## Progress on finding the biaxial strain in the (111) plane that gives MnPtSn (half-Heusler) the wanted maximum atomic spin moment

At what biaxial strain in the (111) plane does the maximum atomic spin moment of MnPtSn (half-Heusler) come to 3.46 μB, within 0.01 μB? To answer this, we ran calculations with PBEsol in GPAW at a sequence of settings. The calculations could only be carried out at -2, -1, 0, +1 and +2 %, so the answer has to be read from these settings.

Our starting point was -1 %, where the calculation gave 3.48 μB. The result lay too high. To learn which way to move, we ran a second calculation at -2 %, giving 3.46 μB. That is close enough to the target of 3.46 μB, and no further runs were needed.